## Which of the crystals of space group P6_3mc has the desired band gap?

Which of 12 crystals of space group P6_3mc has a band gap of 6.518 eV, within 0.200 eV? The band gap is calculated with HSE06@PBE in GPAW 26.7.0, one candidate at a time. The geometries were not optimised in these calculations but taken from an earlier relaxation with PBE.

The candidates are listed below together with their mean atomic mass, which is known beforehand.

| candidate | mean atomic mass (u) |
|---|---|
| MgZn2O3 | 33.8 |
| Zn2SnO3 | 49.6 |
| NbTlC2 | 80.3 |
| Al3GaP4 | 34.3 |
| NbGaC2 | 46.7 |
| ZrC | 51.6 |
| Be2HgS3 | 52.5 |
| Ga3As2P | 65.0 |
| NbAlC2 | 36.0 |
| SiGe3 | 61.5 |
| H4NF | 6.2 |
| CdHSeCl | 57.0 |

Previous results for crystals of space group P6_3mc reveal that the mean atomic mass and the band gap tend to move in opposite directions, those with a higher mean atomic mass mostly having a smaller band gap. This helps to narrow the search.

The search starts with ZrC, which gives 1.228 eV.

Too low, then. Moving to a lower mean atomic mass leads to H4NF (6.2 u), for which the calculation returns 7.965 eV.

Too high, then. Moving to a higher mean atomic mass leads to MgZn2O3 (33.8 u), for which the calculation returns 3.076 eV.

The search ends without a candidate to propose. Its guiding rule and the values computed so far narrow the mean atomic mass of the desired crystal to the range from 6.2 u to 33.8 u, and no candidate left untried falls inside it. Of the crystals examined, H4NF came closest, at 7.965 eV.